## Selecting from films with (010) faces by electron affinity

We search 12 films with (010) faces for one with an electron affinity of 5.09 eV (to within 0.10 eV), calculating candidates one by one with PBEsol in ABINIT.

We start from the band gap of the candidates, as found in earlier calculations.

| candidate | crystal structure | film | band gap (eV) |
|---|---|---|---|
| AlGa5P6(010) | Cm | 17.3 Å | 0.948 |
| CaH2(010) | Pnma | 7.1 Å | 2.960 |
| Ga3InP4(010) | Cm | 3.9 Å | 1.758 |
| ZrHfO4(010) | P2_1/m | 3.6 Å | 3.653 |
| Ge2SiN4(010) | P2_1/m | 6.1 Å | 1.382 |
| Si5Sn(010) | Imm2 | 5.9 Å, H-capped | 1.043 |
| AlH3(010) | Pnnm | 11.0 Å | 2.732 |
| Al6SbAsP4(010) | Cm | 17.9 Å | 0.513 |
| AlGa2AsP2(010) | Cm | 5.9 Å | 0.276 |
| Al3GaP4(010) | Cm | 9.6 Å | 1.671 |
| GaAl3N4(010) | Cm | 4.7 Å | 1.836 |
| Al2GaP3(010) | Imm2 | 5.8 Å | 0.458 |

Among films with (010) faces, a larger band gap has mostly gone with a smaller electron affinity in earlier results. We use this to pick candidates.

Starting with Ga3InP4(010), we obtain an electron affinity of 3.77 eV.

The value is too low, and Al2GaP3(010), having a smaller band gap of 0.458 eV, is therefore examined. It gives 5.08 eV.

With this result the crystal meets the target of 5.09 eV, and we stop after two runs.